# Screening crystals of space group P1 for a given band gap

This section looks for a crystal among 11 crystals of space group P1 whose band gap is 3.88 eV, give or take 0.20 eV. Candidates are calculated one by one with PBEsol in VASP. The structures used here come from a prior relaxation with PBE. We already know the mean atomic mass of each candidate, collected in the table below.

```json
[
  {"candidate": "ZrTi2Si3O12", "mean atomic mass (u)": 25.73},
  {"candidate": "Mg2ZnCdTe4", "mean atomic mass (u)": 92.10},
  {"candidate": "TaNbAl2N4O2", "mean atomic mass (u)": 41.58},
  {"candidate": "ScAlGa6O12", "mean atomic mass (u)": 34.11},
  {"candidate": "Zn4SiGe2SnN8", "mean atomic mass (u)": 41.60},
  {"candidate": "ZrHf3O8", "mean atomic mass (u)": 62.89},
  {"candidate": "ZrWO5", "mean atomic mass (u)": 50.72},
  {"candidate": "YSc2Al2InN6", "mean atomic mass (u)": 35.97},
  {"candidate": "Fe2NiPdPt2", "mean atomic mass (u)": 111.16},
  {"candidate": "Ta5NbCN2", "mean atomic mass (u)": 115.30},
  {"candidate": "Al2In4As5P", "mean atomic mass (u)": 76.57}
]
```

Looking at earlier results for crystals of space group P1, a higher mean atomic mass usually comes with a smaller band gap. The search makes use of this.

Starting with Al2In4As5P, the calculation gives 0.28 eV.

Since the result is below the target, the next candidate should have a lower mean atomic mass. We pick ZrTi2Si3O12 (25.73 u), which gives 3.97 eV.

So this crystal is the one sought, found in two runs.